A search among crystals that contain tantalum for a given minimum direct gap

We searched among 12 crystals that contain tantalum for one with a minimum direct gap of 4.704 eV, within 0.100 eV, calculating the minimum direct gap with revPBE in GPAW 26.7.0 for one candidate at a time. All calculations were performed on structures that had previously been relaxed with PBE.

Each candidate's mean atomic mass was known beforehand and is given in the table below.

\begin{tabular}{lrr}
\hline
candidate & structure & mean atomic mass (u) \\
\hline
Ba2TaBiO6 & C2/m & 76.1 \\
Li2TaNbO6 & C2 & 38.4 \\
Na2TaNbO6 & C2 & 41.6 \\
Ta3B3N8 & Pm & 49.1 \\
Ba2ScTaO6 & P4/mmm & 59.7 \\
Ta2O5 & Pmm2 & 63.1 \\
Sr2TaAlO6 & P4/mmm & 47.9 \\
Li7TaO6 & R3 & 23.3 \\
TaAlPb2O6 & P4/mmm & 71.8 \\
Ta2O5 & Pbam & 63.1 \\
Ba2TaBiSe6 & Fm-3m & 113.8 \\
LaYTa2S8 & Cm & 70.5 \\
\hline
\end{tabular}

Since earlier results for crystals that contain tantalum show that a smaller minimum direct gap is mostly found where the mean atomic mass is higher, the search was directed accordingly.

The search started with Ta2O5 (Pmm2), whose minimum direct gap comes out as 2.698 eV.

This is below the target, so we turned to a crystal with a lower mean atomic mass, namely Li7TaO6 (23.3 u), which gives 4.679 eV.

The crystal thus meets the target of 4.704 eV within the tolerance and is the one the search was aimed at.